# Finding the pressure at which ZnCdSeS (P3m1) reaches a target lattice parameter c

Using VASP 6.6.1 with PBEsol, runs at several settings were made to find the pressure at which the lattice parameter c of ZnCdSeS (P3m1) is 6.6398 Å, within 0.0060 Å. Only the settings 0, 2, 4 and 6 GPa were available for the runs.

The first run, at 0 GPa, gives 6.7294 Å. Physics gives a clear hint here: pressure usually shortens the lattice parameters. With the value too high, the next setting to try was 2 GPa, and it produced 6.6819 Å. The last two runs give a straight line that meets the target at roughly 3.8 GPa, and the run at the closest available setting, 4 GPa, gives 6.6422 Å. This meets the target: at 4 GPa the result is 6.6422 Å, after three runs in total.